At what biaxial strain in the (0001) plane does Ga2Cu9Au (P3m1) arrive at a density of 9.482 g/cm³, give or take 0.020 g/cm³? The search below answers this with PBE calculations in GPAW. Runs are available at -1.6, -0.8, 0, +0.8 and +1.6 % and at no other settings.

The first run, at 0 %, gives 9.313 g/cm³.

It is known that stretching a crystal usually lowers its density. Since the value found so far is too low, the search shifts accordingly to -1.6 %, where the result is 9.469 g/cm³.

That falls inside the tolerance, which brings the search to a close.